Searching among crystals that contain erbium for a crystal with a chosen maximum atomic spin moment

Target for this search: a maximum atomic spin moment of 2.570 μB, within 0.010 μB, among 10 crystals that contain erbium. Candidates are calculated in turn with PBE in VASP 6.6.1.

From earlier calculations, density of states near the Fermi level is already known for each candidate:

| candidate | structure | DOS within 0.2 eV of the Fermi level (states/eV per atom) |
|---|---|---|
| ErS | NiAs type | 2.786 |
| ErS | rock salt | 3.610 |
| ErAs | rock salt | 3.583 |
| ErAlAu | half-Heusler | 2.365 |
| ErS | zinc blende | 3.739 |
| ErNiRuSi2 | I-4m2 | 1.063 |
| ErLu | WC type | 4.456 |
| ErNiCuSi2 | I-4m2 | 1.107 |
| ErH2 | fluorite | 2.355 |
| ErFeNiSi2 | I-4m2 | 2.137 |

Guiding the choice is a rule from earlier results for crystals that contain erbium: as density of states near the Fermi level rises, maximum atomic spin moment mostly falls.

1. The search begins with ErS (NiAs type), which gives 2.372 μB.
2. Too low. Next is ErNiRuSi2, whose density of states near the Fermi level of 1.063 states/eV per atom is lower, with a result of 2.565 μB.

The search is complete after two runs, since this crystal meets the target.